I want the mean nearest-neighbour distance of PbSe (rock salt) to come to 2.9996 Å, within 0.0100 Å, and I search for the share of Pb replaced by Cd that achieves this with PBEsol calculations in VASP. Keep in mind that the calculations cover just 0, 25, 50, 75 and 100 %. Values in between were not computed.

The first calculation is at 100 %. It gives 2.8178 Å. Too low on the first run, at a setting that cannot be pushed further: so the remaining candidates all lie on one side. The next run uses 75 % and gives 2.8778 Å.

By a straight line through the two most recent points, the target lies at about 24 %. At 25 %, the closest setting I can use, I get 2.9991 Å. That is close enough to 2.9996 Å, and the search ends.